# Finding the strain along [0001] under uniaxial stress that gives MnCoS2 (R-3m) a chosen Fermi velocity

Here the strain along [0001] under uniaxial stress serves as the setting to be tuned. The goal is a Fermi velocity of 3.25 ×10⁵ m/s for MnCoS2 (R-3m), within 0.01 ×10⁵ m/s, as calculated with PBEsol in VASP. Runs could be carried out at -2, -1, 0, +1 and +2 % and at no other setting.

A first calculation is made at +1 %. It yields 3.11 ×10⁵ m/s.

The first value falls below the target. A second run at -1 % is needed to find the direction, and it gives 3.21 ×10⁵ m/s.

Following a straight line through the two latest results, the target should lie near -1.8 %. The run is made at -2 % and yields 3.25 ×10⁵ m/s.

This value is within the tolerance. The search ends after three runs.